The task is to find which of 16 crystals that contain titanium has a bulk modulus of 245 GPa, to within 5 GPa. Calculations with PET-OMat-S in UPET 0.3.1 give the bulk modulus of one candidate at a time. Earlier calculations supply the formation energy for all candidates, and the table below lists them.

| candidate | formation energy (eV/atom) |
|---|---|
| ZrHf2TiN4 (Cm) | -1.7916 |
| Ti2AlCu (I4/mmm) | -0.2421 |
| TiMoSi3Ge (C2) | -0.4437 |
| Ti2NiPtSi4 (Pm) | -0.5134 |
| TiAl2Ag (P4/mmm) | -0.3039 |
| Ti3Co (P4/mmm) | -0.2030 |
| Ti2Mo2CN (Imm2) | -0.6275 |
| Zr4TiN5 (C2/m) | -1.7795 |
| TiNbMo2 (C2/m) | -0.0578 |
| TiCo6Si6 (P6/mmm) | -0.5659 |
| Ti2TaVSi6Ge2 (C2) | -0.4425 |
| Zr3HfTiN5 (Imm2) | -1.7863 |
| ScTi2N (P6_3/mmc) | -0.9095 |
| Ti3PtSi3Ge (Pm) | -0.4679 |
| Ti2AlSb (Pmmm) | -0.3026 |
| TiVW2N2 (C222_1) | -0.5992 |

For crystals that contain titanium, earlier results link a higher formation energy to a lower bulk modulus in most cases, and the search relies on this link. For the first candidate, Ti3PtSi3Ge, the calculation gives 124 GPa. Too low, so we pick a crystal with a lower formation energy. The choice is ZrHf2TiN4, at -1.7916 eV/atom, which gives 245 GPa. This crystal is the one the search looks for, so the search ends.